## The share of In replaced by Ga that gives InP (zinc blende) a chosen volume per atom

This entry records a search for the share of In replaced by Ga at which InP (zinc blende) attains a volume per atom of 25.3 Å³ to within 0.3 Å³, using PBEsol in VASP. For this question the available runs cover 0, 25, 50, 75 and 100 % only.

Starting at 100 %, the calculation gives 20.1 Å³. The opening run sat at the end of the available range and fell short of the target. Only one direction is left to try, so 50 % follows, with a result of 22.6 Å³.

That moved toward the target without reaching it. Going further, to 25 %, gives 24.0 Å³. A linear estimate from the last two results puts the target near 2 %, so the next run is at 0 %, the closest setting available, and gives 25.4 Å³. This result lies within the tolerance, and the search ends.

Below, the same runs are set out one per row, following the order in which they were made.

```
share replaced (%),volume per atom (Å³)
100,20.1
50,22.6
25,24.0
0,25.4
```